Find, with PBE in VASP, the biaxial strain in the (001) plane that gives GaPSe4 (I-4) an electronic permittivity of 7.46 within 0.02. The calculations can be run at -3.6, -2.4, -1.2 and 0 % and at no other setting.

Start at 0 %, which gives 6.99.

Since the first run, at an end setting, already gave a value that is too low, only one side is left. Next: -2.4 %, giving 7.29.

The last two runs, joined by a straight line, point to about -3.8 %. At -3.6 %, the closest available, the result is 7.46.

The target of 7.46 is met within the tolerance, and the search stops here.